For HfSeS (P3m1), we search for the number of layers that gives a minimum direct gap of 1.428 eV, within 0.010 eV, using PBE as implemented in CP2K 2026.2. A relaxation with PBE+D3(BJ) provides the crystal structures used here. We compute this quantity only at 1, 2, 3 and 5 layers.

We start at 1 layer and obtain 1.668 eV. Because the first run sits at an extreme setting and its value exceeds the target, every remaining candidate lies on one side. The next run uses 2 layers and yields 1.612 eV. Since the step points in the right direction but is too small, the next run is at 3 layers. It yields 1.554 eV. We continue in the same direction to 5 layers, because the last step did not go far enough, and obtain 1.426 eV. The run at 5 layers gives 1.426 eV and meets the target of 1.428 eV, after four runs in total.